Search over biaxial strain in the (010) plane for BaTeSe (Fmmm): the mean nearest-neighbour distance should come to 2.8785 Å within 0.0010 Å. Calculations: PBEsol, VASP 6.6.1. The available settings are -1, -0.5, 0, +0.5 and +1 %, and no runs can be made at other values.

Run 1 at 0 % yields 2.8852 Å. So far the result is too high. Because stretching a crystal usually moves its atoms apart, the search moves to −0.5 %. The result there is 2.8786 Å. This is within the tolerance, so the search ends.